Among 16 crystals that contain scandium, a crystal with an effective electron mass of 0.39 mₑ within 0.06 mₑ is sought. The effective electron mass is calculated for one candidate at a time, with PBEsol in CP2K. Before these calculations, the structures were relaxed with r2SCAN. Earlier calculations give the band gap of every candidate, as listed in the following table.

```
candidate     structure  band gap (eV)
Sc5GaN6            Amm2           0.70
YScTaNbO8            P2           3.64
Sc2ZnSnN4            Pm           0.86
LaMgScO4           Aem2           3.35
KScSn2O6           Amm2           1.12
LuYSc2Ta4O16         C2           3.79
Ca2ScSbO6        P4/mmm           1.39
ScAlO3             Imma           3.45
Y2Sc3Al2InN8       Pmm2           0.57
LaScO3             C2/m           2.90
Lu2ScAlO6          I4/m           3.55
Sc4InN5            Immm           0.52
YScAl2O6          P-3m1           3.86
NaScSn2O6        P4/mmm           1.51
MgSc2GeO6        P2_1/c           4.40
ScIn5N6              R3           0.54
```

Among crystals that contain scandium, a larger band gap has mostly gone with a larger effective electron mass in earlier results. The choice of candidate is guided by this.

The effective electron mass of MgSc2GeO6, taken first, comes out as 1.62 mₑ.

With the result too high, Ca2ScSbO6 is calculated next, as its band gap of 1.39 eV is smaller. The value obtained is 0.35 mₑ.

This is the crystal that was looked for. The search is concluded after two runs.